### Finding the biaxial strain in the (11-20) plane that gives CdCu2SnO4 (P-3m1) the mean nearest-neighbour distance I want

The question is at which biaxial strain in the (11-20) plane the mean nearest-neighbour distance of CdCu2SnO4 (P-3m1) reaches 1.9312 Å, within 0.0010 Å, and MACE-MPA-0 calculations in MACE 0.3.16 are used to find it. Keep in mind that the available settings are limited to -0.8, 0, +0.8 and +1.6 %.

At 0 %, the first result is 1.9254 Å. At this point the result is too low. We know that stretching a crystal usually moves its atoms apart, so the search moves to +0.8 %, and that run gives 1.9314 Å.

This is close enough to the target of 1.9312 Å, and the search ends after two runs. An interpolation between the calculated points places exactly 1.9312 Å at about +0.773 %.